Crystals that contain titanium screened by density of states near the Fermi level

This search looked for a crystal among 9 crystals that contain titanium whose density of states near the Fermi level came to 0.74 states/eV per atom within 0.02 states/eV per atom, calculating each candidate in turn with MS2 in VASP 6.6.1. Before the search, the volume per atom of each candidate was known from earlier calculations. The values were these.

| candidate | structure | volume per atom (Å³) |
|---|---|---|
| TiO | P-62m | 10.305 |
| TiTa3C4 | Cmmm | 10.790 |
| Ti2AlC | P6_3/mmc | 13.806 |
| TiMo3N4 | P-6m2 | 9.889 |
| TiWO4 | I-4m2 | 10.918 |
| TiCu | P4/nmm | 13.953 |
| Ti2TaPtSi4 | Pmmm | 14.613 |
| HfTi | Cmmm | 19.198 |
| TiAl | P4/mmm | 16.018 |

In earlier results for crystals that contain titanium, those with a larger volume per atom had mostly shown a higher density of states near the Fermi level. The candidates were selected on this basis.

The first candidate, TiO, gave a density of states near the Fermi level of 0.11 states/eV per atom.

A result that low called for a larger volume per atom. The next candidate, TiCu, with a volume per atom of 13.953 Å³, gave 0.60 states/eV per atom.

Following a straight line through the two latest results, the target lay at a volume per atom of about 14.995 Å³. Ti2TaPtSi4, at 14.613 Å³, was the nearest of those left and gave 0.73 states/eV per atom.

The result matched the target of 0.74 states/eV per atom within the tolerance, so this crystal was the one sought.